Adjusting biaxial strain in the (001) plane to obtain a given minimum direct gap for NaF (rock salt)

The question is at which biaxial strain in the (001) plane the minimum direct gap of NaF (rock salt) reaches 8.669 eV, within 0.020 eV. I answer it with HSE06@PBE calculations in GPAW. Before these calculations, I had relaxed the crystal structures with PBEsol. The set of settings I can compute is fixed to -1.6, -0.8, 0, +0.8 and +1.6 %, and no other setting can be checked.

The first run, at +0.8 %, gives 8.430 eV. Too low so far. Since a single point does not tell me the direction, I run at +1.6 % as well and obtain 8.349 eV. Drawing a straight line through the last two runs puts the target at roughly −1.56 %. I take −1.6 %, the nearest available, and get 8.658 eV. This is close enough to 8.669 eV, so no further run is needed.